Searching crystals that contain nitrogen for a target band gap

The target is a band gap of 1.1 eV, within 0.1 eV. There are 8 crystals that contain nitrogen to choose from. Candidates are calculated one by one, using LDA (VWN) in FLEUR. The crystal structures were relaxed beforehand with rVV10. The mean atomic mass is already available for all candidates. The table gives it.

| candidate | mean atomic mass (u) |
|---|---|
| BN (rock salt) | 12.4 |
| AlN (P6_3/mmc) | 20.5 |
| AlBN2 (P-6m2) | 16.5 |
| BN (P-6m2) | 12.4 |
| GaN (P6_3/mmc) | 41.9 |
| BN (wurtzite) | 12.4 |
| BN (Fmm2) | 12.4 |
| BN (P6_3/mmc) | 12.4 |

Among crystals that contain nitrogen, a higher mean atomic mass mostly goes with a smaller band gap. Earlier results show this. We use it to pick the next candidate.

The first candidate is BN (P-6m2). Its band gap comes out at 4.2 eV.

That is too high. So the next crystal should have a higher mean atomic mass. The choice is GaN, with a mean atomic mass of 41.9 u. It gives 1.2 eV.

The search ends here. This crystal is the one sought.